Searching crystals that contain gallium for a target minimum direct gap

This page records a search among 8 crystals that contain gallium for a minimum direct gap of 1.1 eV (tolerance 0.1 eV). Calculations were done one by one with PBE+D3 in SIESTA 5.4.2.

From earlier calculations I have the volume per atom for every candidate:

\begin{tabular}{lrr}
\hline
candidate & structure & volume per atom (Å³) \\
\hline
GaSe & P6\_3mc & 25.788 \\
GaS & R3m & 22.126 \\
AlGa4P5 & I-4 & 20.800 \\
AlGaInN3 & Cm & 12.602 \\
AlGa5As6 & Cm & 23.702 \\
AlGaInAs3 & Cm & 25.396 \\
GaBiO3 & R-3c & 12.078 \\
Ga4TeSeS2 & P3m1 & 25.138 \\
\hline
\end{tabular}

Earlier results for crystals that contain gallium show that those with a larger volume per atom mostly have a smaller minimum direct gap. I used this to guide the choice.

I began with Ga4TeSeS2 and got 0.4 eV. Too low. I moved to AlGa4P5, whose volume per atom is smaller at 20.800 Å³, and got 2.1 eV. Linear estimate: volume per atom of about 23.352 Å³. Nearest candidate left: AlGa5As6 (23.702 Å³), result 0.5 eV. Drawing a straight line through the last two results points to a volume per atom near 22.614 Å³. I ran GaS, with 22.126 Å³, and got 1.6 eV. After four runs, the search ends without a match. Going by the results so far and the rule I used to pick candidates, the crystal I am after should have a volume per atom between 22.126 Å³ and 23.702 Å³, but none of the untried candidates falls in that range. The closest I got was GaS, at 1.6 eV.